**Searching single layers for a wanted ionisation energy**

The aim is to find, among 12 single layers, a crystal whose ionisation energy is 6.095 eV within 0.050 eV. We calculate one candidate after another, using LDA in PySCF 2.15.1. We took the crystal structures as relaxed beforehand with PBE+D3(BJ).

Earlier calculations provide the band gap of every candidate. We collect them in the following table.

| candidate | band gap (eV) |
|---|---|
| BiSbSe3 | 0.65 |
| Bi2Sb2Te5Se | 0.70 |
| HfS3 | 0.97 |
| PtSnSe4 | 0.85 |
| BiSbTe2Se | 0.73 |
| Bi2S3 | 1.31 |
| CuCl | 2.53 |
| InS | 1.67 |
| SnO | 2.94 |
| PtS2 | 1.75 |
| ZrBrN | 1.57 |
| ZnPbSe2 | 1.30 |

Among single layers, a larger band gap has mostly gone together with a higher ionisation energy in earlier results. This helps us decide which candidate to try.

Our first choice is Bi2Sb2Te5Se. Its ionisation energy is 5.337 eV.

Too low, so we move to a larger band gap and try PtS2 (1.75 eV). Its result is 6.258 eV.

Going by a linear estimate through the last two results, the target lies at a band gap near 1.56 eV. Among the remaining crystals, ZrBrN is closest with 1.57 eV, and it gives 6.584 eV.

The rule of thumb fails for ZrBrN, whose result lies further from the target. So the band gap is not all that counts. We continue. To bring the result down, we choose BiSbTe2Se, whose band gap is smaller at 0.73 eV. The calculation gives 5.370 eV.

From the last two results, a straight line reaches the target at a band gap of about 1.23 eV. We take ZnPbSe2 (1.30 eV), the nearest remaining candidate, and get 6.085 eV.

With 6.085 eV, ZnPbSe2 meets the target of 6.095 eV, and the search ends after five runs.